A crystal with the wanted density among crystals that contain oxygen

Which of these 13 crystals that contain oxygen has a density of 5.4 g/cm³, within 0.1 g/cm³? The density is calculated with LDA in VASP, one candidate at a time.

The candidates and their known values of mean atomic mass are listed below.

```
candidate  structure  mean atomic mass (u)
ZrSi3O8          R3m                  25.3
Sr2MgTeO6     P4/mmm                  42.3
CoNiO2          Pmmm                  37.4
CsLuNiO3        Imm2                  69.1
ScTaO4            Pc                  48.3
SrAu2O4       I4_1/a                  77.9
CaLa2HfO6     P2_1/c                  59.2
VO2         P4_2/mnm                  27.6
MnPdSeO           Cm                  64.1
HfGe3O8         C2/m                  43.7
MgCdSn2O4       P4mm                  54.8
Li2NbOsO6         R3                  39.3
NbSiO4          Cmmm                  30.8
```

Since earlier results for crystals that contain oxygen show a higher mean atomic mass mostly going with a higher density, the search follows that pattern when choosing candidates.

A first calculation for MgCdSn2O4 gives a density of 6.7 g/cm³. That is too high, so next comes a crystal with a lower mean atomic mass: HfGe3O8, at 43.7 u. It gives 7.3 g/cm³. That went the wrong way: HfGe3O8 is further from the target, which shows that the mean atomic mass doesn't decide everything. We carry on. Since that is too high, we pick VO2, whose mean atomic mass is lower at 27.6 u. Its result is 4.9 g/cm³. Drawing a straight line through the last two points, the target should sit near a mean atomic mass of 31.0 u. NbSiO4 is nearest among those left, with 30.8 u, and comes out at 5.4 g/cm³. That fits, so the search stops with this crystal.